At what biaxial strain in the (0001) plane does the mean nearest-neighbour distance of GaIn3O6 (R3) reach 2.0815 Å, within 0.0020 Å? Calculations with PBE in VASP answer this question. Runs are possible at 0, +1, +2 and +3 % and at no other setting.

Starting at 0 %, we obtain 2.0773 Å. The current value is too low. Since stretching a crystal usually moves its atoms apart, the setting should move accordingly. The next run uses +2 %. Its value is 2.0980 Å. The target lies between the results at 0 % and +2 %. The next run is therefore at +1 %, between the two, and gives 2.0874 Å. The search therefore finds no suitable setting. The target of 2.0815 Å lies between the results of the adjacent settings 0 % and +1 %. Both lie outside the tolerance. The closer one is 0 %, which yields 2.0773 Å. Interpolating linearly between the two gives about +0.4 %.